This protocol describes a search for the biaxial strain in the (001) plane at which the density of In2Au (antifluorite) equals 10.248 g/cm³ within 0.010 g/cm³. All runs use PBEsol in VASP. Each run must use one of the settings -1, -0.5, 0, +0.5 and +1 %. Other settings are not available.

We start at 0 % and obtain 10.146 g/cm³.

Known from physics: stretching a crystal usually lowers its density. With the current value too low, the search moves to -1 % and obtains 10.243 g/cm³. This lies within the tolerance around the target of 10.248 g/cm³, so the search ends after two runs.